Our task is to find, among 12 crystals that contain phosphorus, a crystal whose volume per atom is 31.108 Å³, within 0.700 Å³. We use PBE+D3(BJ) in CP2K and calculate one candidate after another.

Before we start, the table shows the known mean atomic mass of every candidate.

```
candidate   structure  mean atomic mass (u)
Al3In2As4P         Cm                 64.12
In5Sb2As2P        R3m                 99.84
AlGa3P4         P-43m                 45.01
InB5PN5            Cm                 22.49
GaInSbP           R3m                 84.32
P2C              Pa-3                 24.65
In3As2P          P3m1                 87.55
In4As3P         P-4m2                 89.38
GaInAsP           R3m                 72.61
BP            WC type                 20.89
GaInBiP           R3m                106.12
Sn2P         I4_1/amd                 89.46
```

To choose well, we use what earlier results show for crystals that contain phosphorus, namely that a higher mean atomic mass mostly comes with a larger volume per atom.

The first candidate is GaInAsP, which gives 24.457 Å³.

Too low. So we look for a higher mean atomic mass and choose In5Sb2As2P, at 99.84 u. Its result is 30.757 Å³.

That is the crystal we wanted. The search ends here.